Using PBEsol in GPAW, I searched for the strain along [100] under uniaxial stress at which WMoSi4 (P2) has a volume per atom of 13.365 Å³, with a tolerance of 0.020 Å³. For this part of the report, the only settings that could be modelled were 0, +1.5, +3 and +4.5 %.

The search began with a run at 0 %, giving 13.313 Å³.

It is known that stretching a crystal usually gives it more volume. As the result up to this point was too low, this pointed towards +1.5 %, which gave 13.437 Å³.

The search found no setting within the tolerance. The results for 0 % and +1.5 %, which are neighbours, lie on either side of the target of 13.365 Å³. Of these, 0 % is closer, with 13.313 Å³. By linear interpolation, the target would be reached at about +0.6 %.